### Finding the pressure that gives FeB3N4 (P-6m2) the wanted lattice parameter c

Here the target is a lattice parameter c of 12.77 Å for FeB3N4 (P-6m2), within 0.03 Å, and the quantity we vary is the pressure. Calculations are done with PBE+D3(BJ) in GPAW. Keep in mind that calculations are available only at 0, 0.5, 1 and 1.5 GPa, so the answer has to be one of these settings.

A first run at 1.5 GPa gives 12.47 Å.

So far the result is too low. Recall that pressure usually shortens the lattice parameters. Following that, we try 0.5 GPa next and obtain 12.77 Å.

The result lies within the tolerance, and we are done.